Among 17 crystals of space group P3m1, one is wanted with a longitudinal speed of sound of 3.9 km/s, give or take 0.2 km/s. The longitudinal speed of sound comes from MACE-MPA-0 calculations in MACE, run for one candidate at a time.

For every candidate, the mean atomic mass is known in advance. Here it is:

```
candidate      mean atomic mass (u)
TiTa2VC2                         81
Hf2Nb3VN6                        64
Al3AsP2                          36
Zn3HgO4                          58
NiCuSn2                          90
GaIn2P3                          65
TaW2CN2                          98
TaNbC2                           74
HfTiVN3                          53
Ca4AlGa3Si4H4                    32
NiCuRu2                          81
NbSiC2                           36
GaB3As4                          50
Ca8MgCdSe10                      62
Al3CoCu                          41
GeSnPbC                         103
Pb6Te2Se3S                      147
```

The choice here is guided by earlier results for crystals of space group P3m1, where a higher mean atomic mass has mostly come with a lower longitudinal speed of sound.

A first calculation for Al3CoCu yields a longitudinal speed of sound of 7.1 km/s. To bring the value down, a crystal with a higher mean atomic mass is needed. GeSnPbC, with a mean atomic mass of 103 u, gives 3.3 km/s. Drawing a straight line through the two latest results, the target should lie near a mean atomic mass of 93 u. The closest remaining candidate is NiCuSn2 (90 u), which yields 4.0 km/s. That is close enough to 3.9 km/s, which makes this the crystal the search was after.